The question is which biaxial strain in the (100) plane brings the mean nearest-neighbour distance of SrTaNO2 (I4/mcm) to 2.173 Å, within 0.002 Å. Calculations with PBEsol in the unnamed plane-wave code answer it. The available settings are 0, +1.5, +3 and +4.5 %. No others can be run.

Starting at 0 % yields 2.135 Å.

The value so far is too low. It is known that stretching a crystal usually moves its atoms apart. This points to +1.5 %. The run there gave 2.147 Å.

A straight line through the last two runs reaches the target near +4.8 %. The nearest available setting is +4.5 %. It gives 2.173 Å.

This meets the target of 2.173 Å within the tolerance. The search stops after three runs.